Finding the biaxial strain in the (100) plane that gives HfPdSe4 (P2/m) a desired density

We ask at which biaxial strain in the (100) plane the density of HfPdSe4 (P2/m) reaches 7.343 g/cm³, within 0.020 g/cm³, and answer this with rev-vdW-DF2 calculations in VASP. Runs are available at -3, -1.5, 0, +1.5 and +3 % and at no other settings.

At −3 %, the starting point, the result is 7.486 g/cm³. The value so far is too high. Since stretching a crystal usually lowers its density, the next run moved to 0 %, which gave 7.333 g/cm³.

This is within the tolerance of the target value, so the search ends here after two runs. By interpolation between the runs, the setting for exactly 7.343 g/cm³ is about −0.20 %.